# The minimum direct gap of crystals that contain phosphorus: looking for a target value

Which of 11 crystals that contain phosphorus has a minimum direct gap of 0.67 eV, within 0.07 eV? To find out, the minimum direct gap was calculated for one candidate after another with HSEsol in VASP. The geometries come from an earlier relaxation with PBEsol.

Below is a table of the candidates with their mean atomic mass, which is already known.

```
candidate    structure  mean atomic mass (u)
Ru3OsP8           C2/m                  61.8
In3As2P         P6_3mc                  87.5
Al3Sb2P           P3m1                  59.2
RuP2              Pnnm                  54.3
Al3Ga2As3P2       Imm2                  50.7
AlPS4              I-4                  31.0
Al3InP4          P-43m                  40.0
AlInSbP           Pmm2                  73.6
KHfPBr2          P-6m2                  81.7
SrZn2P2          P-3m1                  56.1
AlBSbP            P3m1                  47.6
```

Among crystals that contain phosphorus, previous results show that the minimum direct gap is mostly smaller where the mean atomic mass is higher, so the choice was guided by the mean atomic mass.

First, Al3Ga2As3P2 was calculated, and the result is 2.04 eV. The value is above the target, so the next candidate has a higher mean atomic mass. This is KHfPBr2 (81.7 u), which gives 1.69 eV. Since the result is too high, I moved to In3As2P, whose mean atomic mass is higher at 87.5 u, and this gives 0.65 eV. This is within the tolerance, so this crystal is the one that was being looked for.